The aim is to identify, among 9 crystals of space group P-4m2, a crystal whose degree of spin polarisation near the Fermi level is 17.82 % within 3.00 %. Candidates are calculated sequentially with r2SCAN, using VASP 6.6.1. The crystal structures had been relaxed beforehand with PBEsol. The following table lists the mean atomic mass, already known, for each candidate.

| candidate | mean atomic mass (u) |
|---|---|
| Co3Ni3PtW | 91 |
| Co3Pd3PtW | 109 |
| Co2Ni3Ru3 | 75 |
| Ca2HfMnBi4 | 144 |
| TiWO4 | 49 |
| Nb2Co3Pt3 | 118 |
| RbCrCuN2 | 46 |
| NaVCuN2 | 33 |
| AlRuN2 | 39 |

For crystals of space group P-4m2, earlier results indicate that the degree of spin polarisation near the Fermi level is mostly lower where the mean atomic mass is higher. This trend is used to select the next candidate.

1. The first calculation, for TiWO4, gives 33.40 %.
2. With the value too high, the next choice is Co2Ni3Ru3, whose mean atomic mass of 75 u is higher. The calculation gives 16.29 %.

This lies within the tolerance, which identifies this crystal as the one sought.